We look for the biaxial strain in the plane normal to [110] at which SnTe (rock salt) has a volume per atom of 32.93 Å³, within 0.04 Å³. All runs use PBE in the unnamed code. At present, runs can be done only at -4.05, -1.77, 0, +0.19 and +3.64 %.

Starting at +3.64 % gives 34.60 Å³. The value so far is too high. Since stretching a crystal usually gives it more volume, the next run used +0.19 %, which gave 33.00 Å³. By a straight line through the last two points, the target lies near +0.04 %. At 0 %, the closest available, the result is 32.91 Å³. The result meets the target of 32.93 Å³ within tolerance, and the search is complete.